We want a crystal among 14 crystals that contain copper whose maximum atomic spin moment is 7.2 μB to within 0.2 μB. Each candidate is calculated separately with PBE+U in VASP 6.6.1.

The volume per atom of every candidate is known from earlier calculations and listed below.

| candidate | structure | volume per atom (Å³) |
|---|---|---|
| CrCdCuF6 | P-31c | 13.7 |
| InNiCu2F7 | Imma | 13.5 |
| MnCuP2O7 | P2_1 | 13.1 |
| NbCrCuO4 | C222_1 | 16.0 |
| Gd3CuSi2 | Pnma | 23.0 |
| CsMnCuF5 | Imma | 17.4 |
| Gd2Cu6P5 | I4/mmm | 15.6 |
| Mn3GaCu3O8 | C2/m | 13.6 |
| BaEuCuSi3 | Fddd | 23.8 |
| MnCu2SiO4 | Pc | 12.8 |
| NaNiCuO2 | Pnma | 12.6 |
| AlNiCuF6 | P321 | 11.5 |
| GdCu5Ag | R-3m | 15.6 |
| CrCoCuO4 | Cmcm | 11.2 |

Among crystals that contain copper, a larger volume per atom has mostly gone with a larger maximum atomic spin moment in earlier results, and the search uses this.

The search starts with CrCoCuO4, which yields 2.7 μB. Since the value falls short of the target, we pick CsMnCuF5, with a larger volume per atom of 17.4 Å³. Its result is 4.6 μB. The last result is below the target, so Gd3CuSi2 follows, whose volume per atom of 23.0 Å³ is larger. It yields 7.1 μB. This crystal is the match, and the search concludes.